Task: find the biaxial strain in its plane at which the band gap of W2Se3S (single layer) reaches 1.54 eV, within 0.04 eV. Calculations with r2SCAN in GPAW 26.7.0 answer this. At 0, +1.2, +2.4 and +4.8 % a run is possible, and at no other setting.

At 0 %, the first result is 1.70 eV.

Already at an end of the range, the first run gave a value that is too high. That leaves settings on one side only. Next is +1.2 %, which gives 1.55 eV. This lies within the tolerance. Done in two runs.